# Reaching a target band gap for NbVO5 (Cm) by adjusting the biaxial strain in the (001) plane

In this example we search for a value of the biaxial strain in the (001) plane. At that value, the band gap of NbVO5 (Cm) should be 2.28 eV, give or take 0.01 eV. We use LAK in VASP for every run. The crystal structures were relaxed before these calculations. This was done with another method, PBEsol. Only the following settings can be chosen for a run: -1.5, 0, +1.5 and +3 %.

Let us start with 0 %. The result is 2.16 eV.

The value falls short of the target. To learn which way to go, we need another point. At +1.5 % we obtain 2.07 eV.

From the last two runs, a linear estimate gives about −2.0 %. The nearest available setting is −1.5 %. It yields 2.28 eV.

That is what we wanted. The target of 2.28 eV is reached within the tolerance, and the search ends after three runs.